This search determines the thickness of a film with (10-10) faces that gives CdSe (wurtzite) an electron affinity of 4.37 eV within 0.04 eV. Each run is an HSE06@PBE calculation in GPAW 26.7.0. All structures had previously been relaxed with PBEsol. Only the following settings can be computed: 3.7, 7.5, 11.2 and 14.9 Å.

At 3.7 Å, the first calculation gives 3.59 eV. Starting from an extreme setting gave a value that is too low. That leaves settings on one side only, and the next run, with 7.5 Å, gives 4.11 eV. Since the last step fell short of the target, the next setting is 11.2 Å. The result is 4.28 eV. Moving further in the same direction to 14.9 Å gives 4.40 eV. The value falls inside the tolerance, which ends the search.